We search for the share of V replaced by Cr at which the volume per atom of V (bcc) equals 12.977 Å³ within 0.090 Å³, using PBEsol in VASP. Runs can only be done at 0, 25, 50, 75 and 100 %. Nothing in between is available.

The first run, at 25 %, gives 12.405 Å³. The value is below the target. To find the direction, a second run is made at 50 %, giving 11.906 Å³. The value moved away from the target. Turning to the other side, at 0 %, gives 12.957 Å³. The target of 12.977 Å³ is met within the tolerance, and the search finishes after three runs.